# Tuning the transverse strain of DyAs (rock salt) through the strain along [001] under uniaxial stress

The aim of this part of the work was to locate the strain along [001] under uniaxial stress for which the transverse strain of DyAs (rock salt) equals −0.114 % within a tolerance of 0.030 %. The calculations were carried out with PET-OMat-S in UPET. Since runs are possible only at -2.4, -1.2, +1.2 and +2.4 %, the answer is restricted to these values.

An initial calculation at −1.2 % yields 0.129 %.
It is known that a crystal that is stretched in one direction usually shrinks across it. As the current result was too high, this pointed to +2.4 % as the next setting, and the run there gave −0.262 %.
Drawing a straight line through the last two points suggests that the target is reached at roughly +1.0 %. At the nearest available setting, +1.2 %, the calculation yields −0.132 %.
The result is thus within the tolerance, and the search concluded after three runs in total.